This section determines the pressure for which the volume per atom of SnGeSiC (Pmm2) is 16.310 Å³ within 0.100 Å³. All runs use PBEsol in VASP. Runs are available at 0, 5, 10 and 15 GPa and at no intermediate or further settings.

Starting at 0 GPa, the calculated value is 17.931 Å³. Because pressure lowers the volume per atom, a value that is too high indicates which side to search. The next setting was 5 GPa, and the result was 17.041 Å³. From the last two runs, a linear estimate gives roughly 9.1 GPa. The next run is therefore at 10 GPa, the nearest possible setting, and gives 16.330 Å³. The result is within the tolerance, which ends the search. In total, three runs were needed.